A Debye temperature of 434.1 K, with a tolerance of 7.0 K, is to be found among 14 crystals of space group C2/m. Each candidate is calculated separately with MEAM in LAMMPS. The following table lists the previously calculated volume per atom of each candidate.

| candidate | volume per atom (Å³) |
|---|---|
| MnFe6 | 11.8 |
| NiCu6 | 11.7 |
| CoCu4 | 11.8 |
| CoCu2 | 11.7 |
| MnCo3 | 11.2 |
| Fe2Co4Ni | 11.3 |
| MnFeCo2Ni4 | 11.3 |
| Co3Pd2 | 12.6 |
| CoNi5 | 11.0 |
| Fe3CoNi8 | 11.2 |
| Ni4Pt3 | 12.8 |
| CoPt | 13.5 |
| Ni2Cu3 | 11.4 |
| Ni5Pd2 | 12.2 |

Since earlier results for crystals of space group C2/m show that a lower Debye temperature is mostly found together with a larger volume per atom, the candidates were chosen accordingly.

For Fe3CoNi8, taken as the first candidate, 488.6 K is obtained.

The value is too high. A candidate with a larger volume per atom, CoCu4 at 11.8 Å³, was calculated next and yields 367.1 K.

Taking the last two results as a straight line, the target corresponds to a volume per atom of roughly 11.5 Å³. Ni2Cu3 (11.4 Å³) is the nearest remaining candidate, and 403.6 K is obtained for it.

Too low a value is obtained, so the search moves to a smaller volume per atom. Fe2Co4Ni, at 11.3 Å³, gives 429.2 K.

The search is complete: Fe2Co4Ni gives 429.2 K, after four runs in total.